Here is our question. Which of 10 point defects in crystals that contain zinc has a maximum gap near the Fermi level of 0.91 eV, within 0.06 eV? We calculate the maximum gap near the Fermi level for one candidate at a time, using PBE in Quantum ESPRESSO 7.5. We already know the distance to the site's neighbours for every candidate from earlier calculations. Here they are.

| candidate | crystal structure | defect | mean distance to neighbours (Å) |
|---|---|---|---|
| ZnCdHgS3 | P3m1 | Mn-doped, +2% biaxial strain in the (0001) plane, cell of 24 atoms | 2.48 |
| ZnF2 | rutile | 25% Ag, +1.6% biaxial strain in the (001) plane | 2.25 |
| Zn4TeSe3 | P-43m | P-doped, cell of 32 atoms | 2.32 |
| ZnCd2S3 | P3m1 | Hg-doped, cell of 24 atoms | 2.57 |
| Mg3ZnO4 | P4/mmm | F-doped, +1.6% biaxial strain in the (001) plane, cell of 32 atoms | 2.26 |
| MgZnO2 | P3m1 | Br-doped, cell of 32 atoms | 2.47 |
| ZnCdSe2 | R3m | Cu-doped, cell of 28 atoms | 2.46 |
| Zn4TeS3 | P-43m | Br-doped, cell of 32 atoms | 2.71 |
| ZnGa2O4 | spinel | Al-doped, cell of 28 atoms | 1.95 |
| Zn3Cd3TeS5 | P3m1 | Cu-doped, cell of 36 atoms | 2.39 |

Here is a useful pattern from earlier results. Among point defects in crystals that contain zinc, the maximum gap near the Fermi level is mostly smaller when the distance to the site's neighbours is larger. This guides the search. The search starts at Al-doped ZnGa2O4. There the maximum gap near the Fermi level is 2.48 eV. The value lies above the target. The next candidate should have a larger distance to the site's neighbours. Mn-doped ZnCdHgS3 has 2.48 Å, and it gives 0.33 eV. By a straight line through the last two points, the target lies near 2.34 Å in distance to the site's neighbours. P-doped Zn4TeSe3 (2.32 Å) is nearest and gives 1.06 eV. A straight line through the last two results puts the target at a distance to the site's neighbours of about 2.35 Å. Of the remaining candidates, Cu-doped Zn3Cd3TeS5 comes nearest (2.39 Å), and it gives 0.59 eV. After four runs, the search has not found the crystal it was looking for. The search rule and the results so far both point to a distance to the site's neighbours between 2.32 Å and 2.39 Å. We checked the remaining candidates against this range. None of them falls inside it. For comparison, the closest result was 1.06 eV, for P-doped Zn4TeSe3.